At which share of S replaced by Te does the volume per atom of Li2S (antifluorite) reach 15.246 Å³, within 0.400 Å³? This question is answered by calculations with PBEsol in Quantum ESPRESSO 7.5. Only the settings 0, 25, 75 and 100 % can be used in the calculations.

The first run, at 100 %, gives 22.329 Å³.

An initial value above the target, obtained at the limit of the range, left settings on only one side to try. Next was 75 %: 20.379 Å³.

A straight line through the last two runs reaches the target at about 9 %. The nearest available setting is 0 %, which gives 15.070 Å³.

This agrees with the target of 15.246 Å³ within the tolerance, which concludes the search after three runs.

The following table records each of the preceding runs, arranged in the order in which they were made.

```
share replaced (%)  volume per atom (Å³)
100                               22.329
75                                20.379
0                                 15.070
```